The task is to find, among 8 films with (001) faces that contain bromine, one with an electron affinity of 2.01 eV ± 0.10 eV. Candidates are calculated one by one with HSE06 in VASP 6.6.1. The geometries come from an earlier relaxation with PBEsol. Earlier calculations give the band gap for each candidate. They are listed below.

| candidate | crystal structure | film | band gap (eV) |
|---|---|---|---|
| CaBr2(001) | Pnnm | 8.6 Å | 5.662 |
| Cs2RbBr3(001) | – | 10 Å, Cs at the surface | 5.266 |
| NaAsBrF5(001) | – | 8 Å, Br at the surface | 4.499 |
| RbBr(001) | – | 10 Å, Rb at the surface | 5.424 |
| SiGe2Br(001) | – | 10 Å, H-capped, Br at the surface | 1.417 |
| RbK2Br3(001) | – | 10 Å, K at the surface | 5.398 |
| RbAg2Br3(001) | – | 10 Å, Ag at the surface | 2.621 |
| Rb2CaH3Br(001) | – | 15 Å, Br at the surface | 4.796 |

Among films with (001) faces that contain bromine, those with a larger band gap mostly have a smaller electron affinity. Earlier results show this. The search uses it. The search starts with NaAsBrF5(001), whose electron affinity is 3.95 eV. That is too high. The next candidate has a larger band gap. It is CaBr2(001), at 5.662 eV, and it gives 1.99 eV. This crystal is the one sought. No further candidates need checking.